This section concerns the thickness of a film with (11-20) faces needed for the mean nearest-neighbour distance of GaInN2 (P3m1) to reach 1.957 Å, within a tolerance of 0.001 Å. I ran PBEsol calculations in Quantum ESPRESSO at successive settings. Calculations can be carried out only at the following settings: 5, 6.7, 8.4 and 10.1 Å.

I started the search at 10.1 Å, which gave 1.959 Å. Starting from an extreme setting gave a value that was too high. With every remaining setting on one side, 8.4 Å was tried next, and the result was 1.957 Å. This is close enough to 1.957 Å to fall within the tolerance, so no further runs were needed.